# Tuning the lattice parameter b of PdPbS2 (Imma) by pressure

I wanted to know at which pressure the lattice parameter b of PdPbS2 (Imma) reaches 11.87 Å, within 0.02 Å. I answered this with calculations using PW91 in SIESTA. Only the settings 0, 2, 4 and 8 GPa are open to calculation here.

I started at 0 GPa, which gives 11.64 Å.

At the extreme setting used first, the result was too low. I therefore turned to the remaining side and ran 4 GPa, which gives 11.82 Å.

Not yet far enough, though in the right direction. At 8 GPa the result is 11.93 Å.

Between the adjacent settings 4 GPa and 8 GPa, the results bracket 11.87 Å, but both miss it by more than the tolerance. The closest is 4 GPa, which gives 11.82 Å. Interpolating linearly, I would expect 11.87 Å at about 5.8 GPa.